Which of these 16 crystals that contain oxygen comes to a longitudinal speed of sound of 11.5 km/s, within 0.2 km/s? Each is calculated in turn with MACE-MPA-0 using MACE.

For each candidate, the volume per atom is already known from previous calculations:

| candidate | structure | volume per atom (Å³) |
|---|---|---|
| CdSi2SnO7 | C2 | 12.37 |
| KSrNbPO6 | F-43m | 11.41 |
| SrCaNb2O6 | Pmm2 | 13.47 |
| Al4SiSnO10 | Amm2 | 10.39 |
| LaYAl2O6 | P4/mmm | 10.69 |
| Y2O3 | P-3m1 | 13.86 |
| Mg2ZnHg3O6 | C2/m | 14.10 |
| Cs3CuO | P6_3/mmc | 39.54 |
| LaY5Nb2O14 | C2/m | 13.78 |
| Sr2LiReO6 | Fm-3m | 12.49 |
| SiO2 | rutile | 8.12 |
| ZrHgB2O6 | R-3 | 11.86 |
| Zr4Zn3SnO12 | Im-3 | 12.56 |
| La2MnCdO6 | R-3 | 13.34 |
| La3TiAl2O9 | Cmmm | 11.51 |
| Mg4ZrSiO8 | C2/m | 11.14 |

Earlier results for crystals that contain oxygen show that those with a larger volume per atom mostly have a lower longitudinal speed of sound. This guides the choice among the candidates.

1. The first candidate is Y2O3, with a longitudinal speed of sound of 6.2 km/s.
2. This is too low, so a crystal with a smaller volume per atom is next: Al4SiSnO10, with 10.39 Å³. It gives 8.7 km/s.
3. The result is below the target. We turn to SiO2, whose volume per atom is smaller at 8.12 Å³, and obtain 11.6 km/s.

SiO2 reaches 11.6 km/s, which meets the target of 11.5 km/s. This took three runs in total.